In this exercise we ask at which share of Pt replaced by Ni the density of PtAs2 (Pa-3) reaches 10.4 g/cm³, within 0.2 g/cm³. We answer it with PBEsol calculations in VASP. Keep in mind that results can be obtained for 0, 25, 50, 75 and 100 % only, so those are the settings we can check.

The first run, at 100 %, gives 7.4 g/cm³. We began at one end of the range and got a value below the target. The search can only continue in one direction now. Trying 50 % gives 9.2 g/cm³. From the last two results, a straight line suggests about 17 %. So we try 25 %, the nearest available setting. The result is 9.9 g/cm³. A straight line through the last two runs reaches the target at about 7 %. The nearest available setting is 0 %, and it gives 10.7 g/cm³. No setting meets the target. The neighbouring settings 0 % and 25 % give results on either side of 10.4 g/cm³, yet both miss the tolerance. Of the two, 0 % comes closest with 10.7 g/cm³. Drawing a straight line between them, we would expect the target at about 9 %.